Value of the biaxial strain in the (100) plane for a chosen density in Si3Ge (P2/m)

For Si3Ge (P2/m), the biaxial strain in the (100) plane is sought at which the density comes to 3.118 g/cm³ within 0.005 g/cm³. The runs use SevenNet-0 in SevenNet 0.13.0. Calculations are available only at the following settings: -2.4, -1.6, -0.8 and 0 %.

Starting at 0 %, the value comes out as 3.084 g/cm³. It is known that stretching a crystal usually lowers its density. As the value is too low, the search moves to -0.8 % and obtains 3.115 g/cm³. The target of 3.118 g/cm³ is thus met within the tolerance, and the search stops here.